The question is this. At which biaxial strain in the (100) plane does the density of ZrTi3O8 (P2/m) reach 4.559 g/cm³, within 0.010 g/cm³? We answer it with calculations using PET-OMAD-S in UPET. Runs can only be made at -3, -1.5, 0, +1.5 and +3 %.

Our first run is at 0 %. It yields 4.607 g/cm³. Here the result is too high. Since stretching a crystal usually lowers its density, we can tell where to look rather than guess. The next run uses +3 %, and it yields 4.509 g/cm³. The last two runs define a straight line. It meets the target at about +1.5 %, so we take the nearest setting, +1.5 %. The result is 4.559 g/cm³. The result lies within the tolerance, so no further runs are needed.